Which of 13 crystals that contain titanium has a density of states near the Fermi level of 0.43 states/eV per atom, within 0.04 states/eV per atom? We calculate the density of states near the Fermi level with PBE in CP2K 2026.2, one candidate at a time.

The table lists the mean nearest-neighbour distance for each candidate. These values come from earlier calculations.

| candidate | mean nearest-neighbour distance (Å) |
|---|---|
| TiTaC2 (R-3m) | 2.1979 |
| Ti5AlRuC3 (R3m) | 2.2430 |
| Ti2Ni (antifluorite) | 2.5341 |
| HfTi2PbS6 (P4/mmm) | 2.5445 |
| TiTaRu2 (P4/mmm) | 2.6979 |
| ZrTiSi2 (P2/m) | 2.6368 |
| HfTiB2 (Pmc2_1) | 2.1269 |
| HfTiNb2N4 (Pmm2) | 2.1976 |
| TiAl3 (P4/mmm) | 2.7950 |
| Ti3Pb (P6_3/mmc) | 2.9173 |
| Ti3Sn3S2O2 (C2) | 2.2726 |
| TiMoS5 (Pm) | 2.3323 |
| Ca2TiNbO6 (P4/mmm) | 2.1160 |

In crystals that contain titanium, mean nearest-neighbour distance and density of states near the Fermi level mostly rise together: a larger mean nearest-neighbour distance goes with a higher density of states near the Fermi level. Earlier results show this, and we use it here.

For HfTi2PbS6, the first candidate, the density of states near the Fermi level is 0.56 states/eV per atom. Above the target. Next candidate: TiMoS5, with a smaller mean nearest-neighbour distance of 2.3323 Å. Result: 0.60 states/eV per atom. TiMoS5 breaks the rule of thumb. Its result moved away from the target. Clearly mean nearest-neighbour distance is not the only factor. We go on. Since the result is too high, we choose a crystal with a smaller mean nearest-neighbour distance. This is Ti5AlRuC3, at 2.2430 Å. Its result is 0.44 states/eV per atom. So this is the crystal we were looking for.